Picking a crystal from the crystals of three elements by its mean nearest-neighbour distance

I want to find which of 11 crystals of three elements has a mean nearest-neighbour distance of 2.62 Å, within 0.03 Å. I calculate the mean nearest-neighbour distance for one candidate at a time with WC in ABINIT.

Candidates with their mean atomic mass, known in advance:

```
candidate	structure	mean atomic mass (u)
TiIrAs	half-Heusler	105.0
GaIn3N4	P3m1	58.8
LiScS2	R-3m	29.0
HfIrAs	half-Heusler	148.5
Sc2InN3	I4/mmm	41.1
NbFeSb	half-Heusler	90.2
TiGeO4	F-43m	30.7
ZrIrAs	half-Heusler	119.5
AlBiO3	P4mm	56.8
MgZn2O3	P-3m1	33.8
SrZrO3	cubic perovskite	45.4
```

Among crystals of three elements, a higher mean atomic mass has mostly gone with a larger mean nearest-neighbour distance in earlier results, so I let that guide the choice.

I started with Sc2InN3 and got 2.22 Å. To bring the value up I chose NbFeSb, whose mean atomic mass of 90.2 u is higher. Its result is 2.55 Å. A straight line through the last two results puts the target at a mean atomic mass of about 100.6 u. Among those left, TiIrAs comes nearest (105.0 u), and it gives 2.55 Å. That is too low, so next is a crystal with a higher mean atomic mass: ZrIrAs, at 119.5 u. It gives 2.64 Å. This is within tolerance, so the search ends here after four runs.